Calculations with PBEsol in VASP are performed on one candidate at a time to find which of 11 crystals of three elements has a Debye temperature of 344.4 K, within 10.0 K. For each candidate, the volume per atom obtained in earlier calculations is given in the table below.

```
candidate,volume per atom (Å³)
GePbC2 (P-4m2),14.7
In5As4P (I-4m2),27.7
K2PdF4 (P4/mmm),18.1
Na4BrF3 (Pm-3m),16.9
Hf2CN4 (P-3m1),12.1
Al3CuRu2 (Cmmm),13.1
LiAgCl2 (R3m),22.7
AlSbO4 (I-4),19.1
TiSnC2 (P-4m2),14.4
Si4GeC5 (I-4),10.6
Sn6SeS5 (P-3m1),24.0
```

The choice of candidates was guided by earlier results for crystals of three elements, according to which those with a larger volume per atom mostly show a lower Debye temperature. Calculation of Al3CuRu2 as the first candidate yields 527.0 K. This result is too high, so a crystal with a larger volume per atom is taken next: Na4BrF3, with a volume per atom of 16.9 Å³. It gives 346.6 K. This crystal is therefore the one that was sought, and the search was concluded after two runs.